# Worked exercise: setting the mean nearest-neighbour distance of La2AlFeO6 (P4/mmm) through the pressure

The exercise asked at which pressure the mean nearest-neighbour distance of La2AlFeO6 (P4/mmm) reached 2.02 Å, within 0.01 Å. Calculations with PET-OMat-S in UPET were used to answer it. Runs could be carried out only at 0, 3, 6 and 12 GPa, so the search was restricted to these settings.

Starting at 0 GPa, we found 2.06 Å. At this stage the value was too high. It is known that pressure usually brings the atoms closer together. The search therefore continued with 3 GPa, and the result was 2.05 Å. From the last two runs, a linear estimate put the target at about 12.0 GPa. The nearest setting we could use was 12 GPa. It gave 2.02 Å. This fell within the tolerance, so the search was complete after three runs.